Calculations with PBEsol in GPAW 26.7.0 are carried out at several values of the biaxial strain in the (001) plane until the Fermi velocity of In2Au (antifluorite) lies within 0.004 ×10⁵ m/s of 11.429 ×10⁵ m/s. Results can be obtained at -1, -0.5, 0, +0.5 and +1 % and at no other setting.

A first run at 0 % gives 11.422 ×10⁵ m/s. With the value too low and only one run available, the direction is unknown, and a second run at +0.5 % returns 11.364 ×10⁵ m/s. Since the last step made matters worse, the setting is moved the other way, to −0.5 %, where the result is 11.431 ×10⁵ m/s. This falls within the tolerance of the target, so the search ends.